### Hf2GeSnO8 (Immm): minimum direct gap as a function of biaxial strain in the (001) plane

The question is at which biaxial strain in the (001) plane the minimum direct gap of Hf2GeSnO8 (Immm) reaches 3.873 eV, within 0.020 eV. Calculations with HSE06 in VASP answer it. These calculations start from structures relaxed with PBE. The permitted settings are -2.4, -1.6, -0.8 and 0 %. Runs at other settings are not possible.

The search starts at 0 %. The value there is 3.461 eV. The first setting tried was the outermost one available. The value it produced was too low. Only one direction is left open. The next run uses −1.6 % and returns 3.752 eV. By a linear estimate, the target lies near −2.27 %. The next run uses −2.4 %, which is nearest. It gives 3.886 eV. The target is met at −2.4 %. The value there is 3.886 eV. The search used three runs.